For Ti3NiCu2S8 (R-3m), the biaxial strain in the (0001) plane is changed until the volume per atom is 17.21 Å³, within 0.03 Å³. All runs are done with CHGNet 0.3.0 in the chgnet package. Only the values -1.6, -0.8, 0, +0.8 and +1.6 % can be sampled in the calculations.

The first run, at 0 %, gives 17.46 Å³. The last value was too high. It is known that stretching a crystal usually gives it more volume. This points to -1.6 % as the next setting. The run gave 17.21 Å³. This meets the target of 17.21 Å³ within the tolerance. The search ends.